At which pressure does the mean nearest-neighbour distance of MnCd2Rh (Heusler) equal 2.7788 Å, within 0.0020 Å? PBE calculations in VASP are used to answer this. Runs are available at 0, 1.5, 3, 4.5 and 6 GPa and at no intermediate or further settings.

The first run, at 0 GPa, gives 2.8156 Å. It is known that pressure usually brings the atoms closer together. With the current value too high, this points to 3 GPa as the next setting. The run gave 2.7905 Å. From the last two runs, a linear estimate gives roughly 4.4 GPa. The next run is therefore at 4.5 GPa, the nearest possible setting, and gives 2.7792 Å. Since this is close enough to 2.7788 Å, the search is complete.